**How the lattice parameter a of KCl (rock salt) depends on share of K replaced by Rb**

The question is at which share of K replaced by Rb the lattice parameter a of KCl (rock salt) reaches 6.54 Å, within 0.01 Å. I answered it with PET-OMAD-S calculations in UPET. The settings available to me are 0, 25, 50, 75 and 100 %, and nothing in between.

I started at 50 %. That gives 6.41 Å. That is too low. One run doesn't show which way to go, so I made a second one at 25 %. It gives 6.33 Å. Drawing a straight line through the last two points puts the target near 91 %. The nearest setting I can use is 100 %. It gives 6.54 Å. That result meets the target within the tolerance. No further runs are needed.